### Which of the crystals of space group Cm that contain oxygen has the wanted mean nearest-neighbour distance

This search goes through 9 crystals of space group Cm that contain oxygen for a mean nearest-neighbour distance of 1.779 Å, within 0.008 Å. LDA calculations in GPAW treat one candidate at a time. Each candidate's mean atomic mass, known beforehand, is given below.

```json
[
  {"candidate": "Al3GaO6", "mean atomic mass (u)": 24.67},
  {"candidate": "MgZnO2", "mean atomic mass (u)": 30.42},
  {"candidate": "Li3Al2GaO6", "mean atomic mass (u)": 20.04},
  {"candidate": "Li4SiGeO6", "mean atomic mass (u)": 18.71},
  {"candidate": "In2SiGeO7", "mean atomic mass (u)": 40.21},
  {"candidate": "Y4ZrHfSi2O14", "mean atomic mass (u)": 41.16},
  {"candidate": "AlGa3O6", "mean atomic mass (u)": 33.21},
  {"candidate": "Zn3CdO4", "mean atomic mass (u)": 46.57},
  {"candidate": "BaZr2PbO6", "mean atomic mass (u)": 62.30}
]
```

The choice is guided by earlier results for crystals of space group Cm that contain oxygen: where the mean atomic mass is higher, the mean nearest-neighbour distance is mostly larger as well. The search starts with BaZr2PbO6, which gives 2.129 Å. The last result is too high. A lower mean atomic mass points to Li3Al2GaO6 (20.04 u), which gives 1.782 Å. This is the crystal that was looked for, so the search ends.